Here I look among 13 crystals of space group Imm2 for one with a mean nearest-neighbour distance of 2.424 Å within 0.020 Å, calculating each candidate in turn with PBEsol in the unnamed code. The table lists the mean atomic mass, which I already have for all candidates.

| candidate | mean atomic mass (u) |
|---|---|
| SnPb2C3 | 94.9 |
| Al3In2As4P | 64.1 |
| HfSiGeSnO8 | 43.8 |
| AlInBAs3 | 62.9 |
| ZnHgSnTe3 | 127.9 |
| ZnCdHgS3 | 79.1 |
| SiGe | 50.4 |
| Si2Ge3Sn | 65.5 |
| SrHfTi2O6 | 45.8 |
| In2BAs3 | 77.5 |
| GeAs2Te2S2 | 77.4 |
| Hf2GeSnO8 | 56.4 |
| Hf2Ti2AlN5 | 55.0 |

Among crystals of space group Imm2, a higher mean atomic mass has mostly gone with a larger mean nearest-neighbour distance in earlier results, and this guides my choice.

I begin with ZnHgSnTe3 and get a mean nearest-neighbour distance of 2.776 Å. Too high. I move to a lower mean atomic mass and choose ZnCdHgS3 (79.1 u), which gives 2.431 Å. This crystal meets the requirement, and the search ends.